### Screening crystals of space group I4/mmm for density

We seek, among 12 crystals of space group I4/mmm, a crystal whose density is 5.6 g/cm³ to within 0.3 g/cm³. Each candidate is calculated in turn using PBE in GPAW 26.7.0. The table lists the known mean atomic mass of every candidate.

```
candidate  mean atomic mass (u)
Zr2TaC3                   66.57
Sc2InN3                   41.13
HfNi2Si2                  70.41
LuIr2Si2                 123.12
Nb2Mo                     93.92
ScCu3                     58.90
Zr2Au                    126.47
Fe2PdPt                  103.30
Co2NiCu                   60.03
CaO2                      24.03
Ta2VC3                    74.81
Al3W                      66.20
```

Earlier results for crystals of space group I4/mmm show that those with a higher mean atomic mass mostly have a higher density. This guides the choice of the next candidate.

The first run concerns CaO2 and gives 3.1 g/cm³. This is too low, so a crystal with a higher mean atomic mass is tried next: ScCu3, whose mean atomic mass is 58.90 u. It gives 6.8 g/cm³. Drawing a straight line through the last two points gives a target mean atomic mass of about 47.59 u. The candidate closest to this is Sc2InN3, with 41.13 u. It yields 5.7 g/cm³. The condition is satisfied, and the search is complete after three runs.